We ask at which pressure the mean nearest-neighbour distance of HgSnPb2 (Cm) reaches 3.19 Å, within 0.01 Å, and answer this with r2SCAN calculations in the unnamed plane-wave code. Calculations are available only at the following settings: 0, 1.5, 3, 4.5 and 6 GPa.

The search opens with a run at 1.5 GPa, which gives 3.17 Å.

The current value is too low, and the physics offers a clear guide here: pressure usually brings the atoms closer together. Following this, the search turns to 0 GPa, where the value is 3.19 Å. The value falls within the tolerance, and the search stops here, having used two runs.